The task is to find the pressure at which SrSnO3 (Imma) has a minimum direct gap of 2.65 eV, to within 0.03 eV. Each run uses MS2 in VASP. All calculations start from structures that had been relaxed with HSE06. Runs can only be done at 0, 2.5, 5, 7.5 and 10 GPa. Nothing in between is available.

At 10 GPa, the first calculation yields 2.96 eV.

With the first run at an extreme setting giving too high a value, there was only one way to go, and 7.5 GPa was run next, giving 2.82 eV.

The linear estimate from the last two runs puts the target near 4.5 GPa. We run at 5 GPa, the closest setting, and obtain 2.67 eV.

This meets the tolerance, which ends the search after three runs.